The task is to find the biaxial strain in the (001) plane at which IrMoO5 (Amm2) has an in-plane stress of -15.32 GPa, within 1.00 GPa. Each trial is a PBEsol calculation in VASP. We are restricted to the settings -2.4, -1.2, +1.2 and +2.4 %, since runs are possible at these and at no others.

The opening run is made at -1.2 %, and it returns -7.40 GPa. Our value is too high at this stage. Since more stretching needs more tensile stress, the next setting to try is -2.4 %, and it gives -15.72 GPa. We are within the tolerance, so the search is complete.